Target volume per atom of HfZnP2 (R3m): scan over pressure

This search looked for the pressure at which HfZnP2 (R3m) had a volume per atom of 21.482 Å³, within 0.060 Å³. All runs used PBEsol in GPAW 26.7.0. Runs were limited to 0, 1, 2 and 4 GPa, and the answer was sought among these settings only.

The search began with a run at 1 GPa and a result of 21.740 Å³.
The next setting followed from physics: pressure lowers the volume per atom. As the value was too high, we ran 2 GPa, which gave 21.450 Å³.
This met the requirement, and no further runs were made.
By interpolating between the runs, we estimated that exactly 21.482 Å³ lay at about 1.89 GPa.